Identification of a crystal with the required volume per atom among crystals of space group I4/mmm

Which of 14 crystals of space group I4/mmm has a volume per atom of 16.97 Å³, within 0.80 Å³? Candidates are calculated one after another with revTPSS in VASP 6.6.1. The following table gives the mean atomic mass of each candidate, known in advance.

| candidate | mean atomic mass (u) |
|---|---|
| MoSi2 | 51 |
| Zr2Cu | 82 |
| SnPb4S5 | 111 |
| SnPb4Se5 | 134 |
| Sc3In2N5 | 43 |
| Sr2SnO4 | 51 |
| NbRe2 | 155 |
| Cs2Rb2Br2O | 88 |
| NbW2 | 154 |
| SnPb4Te5 | 159 |
| VMo4Si10 | 48 |
| Ca2Bi | 96 |
| NbAl3 | 43 |
| HfAl3 | 65 |

In choosing among the candidates, use is made of the observation that, for crystals of space group I4/mmm, a higher mean atomic mass mostly goes with a larger volume per atom.

A volume per atom of 25.88 Å³ is obtained for SnPb4S5, the first candidate. This is too high, so a crystal with a lower mean atomic mass is taken next: HfAl3, with 65 u. It gives 16.77 Å³. This matches 16.97 Å³ within the tolerance, so the search is concluded with this crystal.